### Finding the biaxial strain in the (0001) plane that gives BaMg2Sb2 (P-3m1) the volume per atom we want

For BaMg2Sb2 (P-3m1), we look for the biaxial strain in the (0001) plane that brings the volume per atom to 32.90 Å³, within 0.07 Å³. Each run uses PBE+D3 in SIESTA. We can only run calculations at -1.6, -0.8, 0, +0.8 and +1.6 %, so those are the settings we have to work with.

At 0 %, our first calculation gives 32.20 Å³.
Right now we are too low. Here the physics helps: stretching a crystal usually gives it more volume. That points us to +0.8 %, which gives 32.54 Å³.
A straight line through the last two runs hits the target at about +1.65 %. The nearest setting we can use is +1.6 %, and it gives 32.88 Å³.
So +1.6 % is our answer, with 32.88 Å³. It takes three runs to get there.